# Finding the biaxial strain in the (0001) plane that gives ZnO (wurtzite) a target Poisson's ratio

At which biaxial strain in the (0001) plane does the Poisson's ratio of ZnO (wurtzite) reach 0.3685, within 0.0010? We answer this with PBEsol calculations in Quantum ESPRESSO. Keep in mind that runs are possible only at 0, +1.2, +2.4 and +3.6 %.

The starting run at 0 % comes out at 0.3769.

The first run used a setting at one end of the range, and its value came out too high. That leaves only settings on one side, so the next run uses +2.4 %, which gives 0.3592.

The linear estimate from the two latest results is about +1.1 %. The closest setting to that is +1.2 %, which gives 0.3678.

This matches the target of 0.3685 within the tolerance, so the search stops after three runs.